At which share of Si replaced by Sn does the band gap of Si2GeN4 (P2_1/m) come to 2.11 eV, within 0.20 eV? We answered this with PBEsol calculations in GPAW 26.7.0 with local orbitals. Only 0, 25, 50, 75 and 100 % are available as settings for the runs.

The run at 50 % gives 1.74 eV. The value is too low, and one run does not show which way to go. A run at 25 % gives 2.55 eV. 25 % and 50 % are adjacent settings, and the target of 2.11 eV falls between their results. Neither result lies within the tolerance. The search therefore ends without a match. The nearest result is 1.74 eV, from 50 %. By linear interpolation, the target would be reached near 39 %.